The task: find one of 11 crystals that contain zirconium whose formation energy is -1.8297 eV/atom, within 0.1000 eV/atom. We calculate candidates one by one with PBEsol in VASP 6.6.1.

The table below shows the volume per atom for each candidate, taken from earlier calculations.

| candidate | structure | volume per atom (Å³) |
|---|---|---|
| KZr2AlO6 | Pmmm | 14.255 |
| ZrTi2O6 | P-3m1 | 9.712 |
| ZrHf3Se8 | Pmm2 | 22.991 |
| NaZrAl4 | Pm | 18.970 |
| ZrHfSi2O8 | I-4 | 9.690 |
| ZrHf3Si4 | Pc | 16.834 |
| Zr6ZnNi | Pm-3 | 19.391 |
| ZrRu6Si3Ge3 | P-6m2 | 14.722 |
| ZrSiO4 | P-3m1 | 22.535 |
| ZrSi2GeSn2N8 | Pm | 13.542 |
| Mg2ZrSiO6 | Pmm2 | 11.862 |

Earlier data on crystals that contain zirconium show a trend. Those with a larger volume per atom mostly also have a higher formation energy. We let this trend guide the search.

We start with ZrSi2GeSn2N8. The result is -0.5403 eV/atom. The result lies above the target. The next candidate needs a smaller volume per atom. We take ZrHfSi2O8 (9.690 Å³) and get -3.2379 eV/atom. Fit a straight line to the last two results. The target sits at a volume per atom of about 11.701 Å³. Mg2ZrSiO6, with 11.862 Å³, is the best match left and yields -2.7236 eV/atom. The search ends here without a match. The results so far and the search rule place the wanted volume per atom between 11.862 Å³ and 13.542 Å³. No untried candidate falls in that range. The closest result is that of Mg2ZrSiO6, with -2.7236 eV/atom.